Calculations with tblite 0.8.0 at the GFN1-xTB level are employed to determine the strain along [001] under uniaxial stress at which the volume per atom of Si3Ge (Cm) equals 24.20 Å³ within 0.03 Å³. Because runs can be performed only at -2, -1, 0, +1 and +2 %, the discussion that follows is confined to these settings.

The first run, at +1 %, gives 24.35 Å³.

The result so far was too high, and since stretching a crystal usually gives it more volume, the next run used 0 %, which gave 24.22 Å³.

As this result falls within the tolerance around the target of 24.20 Å³, the search stopped at this point.